## Tuning the volume per atom of InCu7O4 (R-3m) by pressure

The pressure required for InCu7O4 (R-3m) to have a volume per atom of 14.4 Å³, within a tolerance of 0.1 Å³, is found through a series of PBE calculations in VASP. Calculations are available only at the settings 0, 2, 4 and 8 GPa.

A first calculation at 4 GPa yields 13.7 Å³. Physical reasoning fixes the next step. The present value is too low, and pressure lowers the volume per atom, so the search continues with 0 GPa, giving 14.6 Å³.

With the target bracketed by 0 GPa and 4 GPa, the search continues at 2 GPa, where the result is 14.1 Å³. No available setting meets the target within the tolerance. The target of 14.4 Å³ lies between the results for the neighbouring settings 0 GPa and 2 GPa, but neither result is close enough. The nearest is 0 GPa, with 14.6 Å³, and a linear interpolation between the two reaches the target at about 0.8 GPa.

The runs are summarized below in the sequence in which they were made.

```
pressure (GPa)  volume per atom (Å³)
4                               13.7
0                               14.6
2                               14.1
```